This search concerned the pressure needed for TaAs (I4_1md) to reach a lattice parameter c of 11.382 Å, within 0.020 Å. The lattice parameter c was calculated with PBEsol, using VASP. Runs could be performed only at 0, 4, 8 and 12 GPa.

The first value obtained, at 0 GPa, was 11.601 Å. The value so far was too high. Since pressure usually shortens the lattice parameters, the next run used 4 GPa, which gave 11.478 Å. A straight line through the last two runs reached the target at about 7.1 GPa. The nearest available setting was 8 GPa, which gave 11.377 Å. This met the target within the tolerance, which concluded the search.

For reference, the runs were gathered in the following table in chronological order.

```
pressure (GPa)   c (Å)
0               11.601
4               11.478
8               11.377
```